## Finding the biaxial strain in the (001) plane that gives MnFe2Ni3 (P4/mmm) a target mean nearest-neighbour distance

This search asks at which biaxial strain in the (001) plane the mean nearest-neighbour distance of MnFe2Ni3 (P4/mmm) reaches 2.391 Å, within 0.003 Å. LDA calculations in VASP answer it. The data set contains runs at -1.6, -0.8, 0 and +0.8 % only.

We start at -0.8 % and obtain 2.373 Å. The current value is too low, and stretching a crystal usually moves its atoms apart. The search therefore continues with 0 %, where it finds 2.392 Å.

This lies within the tolerance, so the search stops. Interpolating between runs puts exactly 2.391 Å at about -0.042 %.